Among 9 crystals that contain iridium, one is sought whose density of states near the Fermi level equals 0.76 states/eV per atom within 0.02 states/eV per atom. The candidates are calculated one after the other with r2SCAN in VASP.

Earlier calculations give the following values of mean nearest-neighbour distance for the candidates.

\begin{tabular}{lrr}
\hline
candidate & structure & mean nearest-neighbour distance (Å) \\
\hline
NbCoIrRu & Pmmm & 2.673 \\
CuIr & R-3m & 2.621 \\
CoIrSi4 & P4/mmm & 2.330 \\
V3Ir & Pm-3n & 2.451 \\
Sr2TiIrO6 & I4/m & 2.095 \\
Al2Ir & I4/mmm & 2.622 \\
HfVIr6 & Fm-3m & 2.744 \\
FeNi2Ir3Si3 & P3m1 & 2.330 \\
IrWO4 & Cmmm & 1.972 \\
\hline
\end{tabular}

Earlier results for crystals that contain iridium show that those with a larger mean nearest-neighbour distance mostly have a higher density of states near the Fermi level. This guides the choice of candidates.

Starting with FeNi2Ir3Si3, the calculated density of states near the Fermi level is 0.48 states/eV per atom.

To raise the result, the search moves to a larger mean nearest-neighbour distance: CuIr, with 2.621 Å, gives 1.13 states/eV per atom.

A straight line through the last two results puts the target at a mean nearest-neighbour distance of about 2.455 Å. Of the crystals left, V3Ir comes nearest, with 2.451 Å. It gives 0.50 states/eV per atom.

Since the required mean nearest-neighbour distance should lie between 2.451 Å and 2.621 Å, as the results and the guiding rule indicate, and since no untried candidate has a mean nearest-neighbour distance in that interval, the search closes without a result. The closest value found was V3Ir's, 0.50 states/eV per atom.